PBEsol calculations in the unnamed code locate the strain along [110] under uniaxial stress that gives KCdSb (P4/nmm) a transverse strain of 0.458 %, within 0.050 %. The setup permits calculations at -1.5, -0.75, +0.75 and +1.5 % and at no other settings.

Starting at +1.5 %, the result is -0.442 %. The current result is too low, and a crystal that is stretched in one direction usually shrinks across it. The search therefore tries -0.75 % next and obtains 0.231 %.

The linear estimate from the last two runs puts the target near -1.51 %. We run the closest setting, -1.5 %, and get 0.467 %. That result meets the tolerance, and the search ends after three runs.